# Finding the biaxial strain in the (0001) plane that gives ZnTe (P6_3mc) a chosen band gap

Using r2SCAN in GPAW, we look for the biaxial strain in the (0001) plane that brings the band gap of ZnTe (P6_3mc) to 1.71 eV, within 0.03 eV. You may choose only among -1, 0, +1 and +2 %, since no other settings can be run.

A first calculation at 0 % yields 1.82 eV. That is too high. To find out which way to move, a second run at -1 % is needed. It gives 1.85 eV. Since the last step went the wrong way, the next run is at +1 %, on the other side. The result is 1.76 eV. The last two runs define a straight line, which crosses the target at about +2.1 %. At +2 %, the nearest available setting, the result is 1.63 eV. The target 1.71 eV lies between the results for +1 % and +2 %, which are neighbouring settings, but neither result is within the tolerance. The closest is +1 %, with 1.76 eV. A straight line between the two results reaches the target at about +1.4 %.